# Finding the biaxial strain in the (001) plane at which CdO (rock salt) reaches a given volume per atom

At what biaxial strain in the (001) plane does the volume per atom of CdO (rock salt) reach 13.238 Å³, within 0.020 Å³? To be settled by r2SCAN calculations in GPAW. Possible settings for the runs: -0.8, 0, +0.8 and +1.6 % only.

Starting at 0 % gives 13.029 Å³. As the value is too low and stretching a crystal usually gives it more volume, the search moves to +0.8 %. This gives 13.133 Å³. A straight line through the last two runs reaches the target at about +1.61 %. Nearest available setting is +1.6 %, which gives 13.240 Å³. Inside the tolerance, so search finished. Total: three runs.